The aim is to find, among 11 crystals of space group Cmmm, one with a Fermi velocity of 5.3 ×10⁵ m/s to within 0.2 ×10⁵ m/s. Each candidate is calculated in turn with PBE in VASP 6.6.1. Structures used here come from earlier relaxations with PBEsol.

For every candidate, the mean atomic mass is known beforehand and given below.

\begin{tabular}{lr}
\hline
candidate & mean atomic mass (u) \\
\hline
NiCu3 & 62.33 \\
Co2NiPt & 92.91 \\
Mn2NiPt & 90.91 \\
Cu3Rh & 73.39 \\
FeCo & 57.39 \\
AgW3 & 164.85 \\
NbW & 138.37 \\
TaNb & 136.93 \\
Fe2NiPt & 91.37 \\
Cu3Ru & 72.93 \\
WMo & 139.90 \\
\hline
\end{tabular}

In earlier results for crystals of space group Cmmm, the mean atomic mass and the Fermi velocity mostly rose together, with a higher mean atomic mass matching a higher Fermi velocity. This informs which candidate comes next. The first result, for Cu3Rh, is 3.9 ×10⁵ m/s. To raise the value, the next candidate has a higher mean atomic mass. This is Co2NiPt at 92.91 u, giving 3.2 ×10⁵ m/s. Co2NiPt did not follow the expected trend: its result lies further from the target. Other factors besides the mean atomic mass matter, and the search continues. To raise the value, the next candidate has a higher mean atomic mass. This is NbW at 138.37 u, giving 7.8 ×10⁵ m/s. The result exceeds the target. We move to a lower mean atomic mass and take TaNb (136.93 u), which yields 5.4 ×10⁵ m/s. With this, the crystal that was looked for is found.